Determination of the shear strain between [001] and [110] that yields a prescribed band gap in ZnTe (zinc blende)

For ZnTe (zinc blende), the shear strain between [001] and [110] giving a band gap of 1.190 eV within 0.008 eV is searched for, using PBEsol+U as implemented in the unnamed plane-wave code. The settings considered here are restricted to 0, +1.5, +3 and +4.5 %.

The first run, at 0 %, yields 1.300 eV. The first calculation used the setting at one end of the range and gave a value above the target. The search was accordingly restricted to the remaining side, where +3 % yielded 1.193 eV. The result is therefore sufficiently close to the target of 1.190 eV, and no further runs were needed.